In this exercise we look for the strain along [11-20] under uniaxial stress at which ZnO (wurtzite) has a uniaxial stress of 2.36 GPa, within 0.20 GPa. The calculations are done with PET-MAD-S 1.6 in UPET. Only the settings -2, -1, +1 and +2 % are open to calculation, so the search proceeds over this list alone.

At -1 %, the starting point, the result is -1.25 GPa.

At this stage the value is too low. It is known that more stretching needs more tensile stress, and so the setting +1 % should bring the value closer to the target. The run gives 1.08 GPa.

A straight line through the last two runs reaches the target at about +2.1 %. The nearest available setting is +2 %, and it gives 2.22 GPa.

This falls within the tolerance, and with it the search ends after three runs in all.